For TiClO (Pmmn), the biaxial strain in the (001) plane is sought at which the volume per atom equals 16.29 Å³, with a tolerance of 0.04 Å³. The values are obtained from calculations with r2SCAN+D3(BJ) in VASP 6.6.1. Calculations can be performed only at the following settings: -3, -1.5, 0, +1.5 and +3 %.

At 0 %, the first run produces a value of 16.04 Å³. It is known that stretching a crystal usually gives it more volume. As the value at this stage is too low, the search proceeds to +1.5 %, which gives 16.28 Å³. The result is therefore close enough to the target of 16.29 Å³, and the search ends after two runs.